Target: an effective electron mass of 0.352 mₑ, within 0.020 mₑ. Candidates: 12 crystals that contain yttrium. Each is calculated in turn with LDA in SIESTA. The crystal structures were relaxed beforehand with PBE.

The table lists the band gap of each candidate, taken from earlier calculations.

| candidate | structure | band gap (eV) |
|---|---|---|
| YAgF4 | R-3m | 2.186 |
| YNbO4 | P2/c | 3.306 |
| YAl4N5 | Immm | 1.399 |
| Y2GaInO6 | P-6m2 | 2.036 |
| YMg4NbO8 | I-4 | 2.980 |
| YScAl2N4 | Pmm2 | 0.703 |
| LiYZr2O6 | Amm2 | 3.344 |
| Y2CdSe4 | spinel | 0.468 |
| YScAl4N6 | Cm | 1.240 |
| Y2ZnSe4 | I-42m | 1.422 |
| YSc2AlN4 | Cm | 0.319 |
| YSc2Al2N5 | Immm | 0.420 |

Earlier results for crystals that contain yttrium show that those with a larger band gap mostly have a larger effective electron mass. This guides the choice of candidate. YAl4N5 comes first. Its effective electron mass is 0.441 mₑ. That is too high, so the next candidate has a smaller band gap: YScAl4N6, at 1.240 eV. It gives 0.397 mₑ. The last result is too high. A smaller band gap points to YScAl2N4 (0.703 eV), which gives 0.346 mₑ. A match. Search finished after three runs.